Which of 10 crystals that contain indium has a band gap of 0.24 eV, within 0.06 eV? The band gap is calculated with LDA in CP2K, one candidate at a time. Before these calculations, the structures were relaxed with PBEsol. The table below gives the known mean atomic mass of each candidate.

```
candidate          mean atomic mass (u)
Sc5GaInN7 (Cm)                       36
Sc3InO6 (Pc)                         35
Sc3InN4 (R-3m)                       38
In2BiSb (P2_1/m)                    140
Al2GaInP4 (Cm)                       45
In2TeS (Fmmm)                        97
In2O3 (Pnma)                         56
Zn2AlGa2InO8 (Pm)                    39
AlGaInN3 (C2/m)                      42
InAlN2 (Pmn2_1)                      42
```

Since earlier results for crystals that contain indium show that those with a higher mean atomic mass mostly have a smaller band gap, the mean atomic mass of each candidate offered a guide to where its band gap would lie. The first result is that of Sc3InO6: 3.70 eV. The result is too high. Turning to a higher mean atomic mass, the next candidate is In2BiSb (140 u), which gives 0.00 eV. The result is too low. Turning to a lower mean atomic mass, the next candidate is In2TeS (97 u), which gives 0.00 eV. The result lies below the target. The next candidate therefore has a lower mean atomic mass: In2O3, at 56 u, which gives 0.27 eV. This is the crystal sought, since its result meets the target of 0.24 eV.